Using GPAW with MS2, we go through 9 crystals that contain aluminium, one at a time, to find a volume per atom of 13.92 Å³ within 0.60 Å³.

Below, each candidate is listed with its mean atomic mass, which we already know.

| candidate | structure | mean atomic mass (u) |
|---|---|---|
| AlInAs2 | P-4m2 | 72.9 |
| AlIn3SbAs3 | P3m1 | 89.7 |
| AlGaCdTe4 | I-4 | 102.8 |
| AlGa2Sb2As | Cm | 80.8 |
| Al2Au | antifluorite | 83.6 |
| AlSbP2 | P-4m2 | 52.7 |
| AlAs | rock salt | 51.0 |
| V3Al | Fm-3m | 45.0 |
| V2AlRe | Heusler | 78.8 |

Earlier results for crystals that contain aluminium show that those with a higher mean atomic mass mostly have a larger volume per atom. We use this to guide the choice.

The first candidate is AlIn3SbAs3, with a volume per atom of 28.25 Å³. Too high. We move to V3Al, whose mean atomic mass is lower at 45.0 u, and get 13.72 Å³. That matches the target of 13.92 Å³, so this is the crystal we were looking for, found after two runs.